**Finding the biaxial strain in the (0001) plane that gives Ti2TaCo8W (R3m) the right volume per atom**

This search looks for the biaxial strain in the (0001) plane that brings the volume per atom of Ti2TaCo8W (R3m) to 12.23 Å³, to within 0.02 Å³, using SevenNet-0 in SevenNet 0.13.0. Because runs can only be performed at -1, 0, +1 and +2 %, the question comes down to choosing among these settings.

The search begins at 0 %, where the result is 12.33 Å³. So far the result is too high. Physics offers a guide here: stretching a crystal usually gives it more volume. Following that hint, the next run uses -1 % and yields 12.22 Å³. That is within the tolerance, so the search ends there, after two runs.